Finding the biaxial strain in the (0001) plane that gives ScNbC2 (R-3m) a prescribed Fermi velocity

For ScNbC2 (R-3m), the Fermi velocity depends on the biaxial strain in the (0001) plane. The aim is to find the setting that gives 5.568 ×10⁵ m/s within a tolerance of 0.020 ×10⁵ m/s, and AM05 calculations in VASP 6.6.1 are used for this. The geometries were taken from an earlier relaxation carried out with PBE. Only a limited set of settings is available for the calculations, namely -0.5, 0, +0.5 and +1 %.

The search is begun at 0 %, where 5.440 ×10⁵ m/s is found. This is too low, and from a single run the direction of the next step cannot be known. A second run is therefore made at +1 %, giving 5.261 ×10⁵ m/s.

The linear estimate from the last two runs is about −0.72 %. Since −0.5 % is the nearest available setting, it is chosen, and it gives 5.562 ×10⁵ m/s. This value is accepted, as it lies within the tolerance of the target.